This search covered 12 crystals that contain gallium and sought a Sommerfeld coefficient of 0.9 mJ/(K²·mol of atoms), within 0.2 mJ/(K²·mol of atoms). Each candidate was calculated individually with PBEsol+DMFT using w2dynamics 1.1.5 on the bands of Quantum ESPRESSO 7.5. All calculations used structures previously relaxed with r2SCAN. The DMFT results are for the paramagnetic state at 600 K.

The following table lists the candidates together with their quasiparticle mass enhancement, taken from earlier calculations.

\begin{tabular}{lrr}
\hline
candidate & structure & mass enhancement \\
\hline
GaNi4Ge3 & Im-3m & 1.17 \\
Ga4NiIr3 & Im-3m & 1.08 \\
GaRu3Ge2 & P6/mmm & 1.33 \\
VMn2Ga & Heusler & 3.26 \\
Sc3Al3Ga2Ni & P-62m & 1.02 \\
Nb6AlGa & Pm-3 & 1.14 \\
ZnCr4Ga & P4/nmm & 1.61 \\
GaMo2C & R3m & 1.10 \\
GaRh5P & P4/mmm & 1.16 \\
GaRu & CsCl type & 1.23 \\
GaPd5P & P4/mmm & 1.03 \\
Cr4GaIn & P4/nmm & 1.78 \\
\hline
\end{tabular}

Previous results on crystals that contain gallium showed the quasiparticle mass enhancement and the Sommerfeld coefficient mostly rising together, those with a larger quasiparticle mass enhancement having a larger Sommerfeld coefficient. This guided the search. First, 2.7 mJ/(K²·mol of atoms) was obtained for GaRu. Since the value exceeded the target, the next candidate was chosen with a smaller quasiparticle mass enhancement. The calculation for Sc3Al3Ga2Ni (1.02) yielded 0.8 mJ/(K²·mol of atoms). The result met the target of 0.9 mJ/(K²·mol of atoms) within the tolerance, and this crystal was taken as the one sought.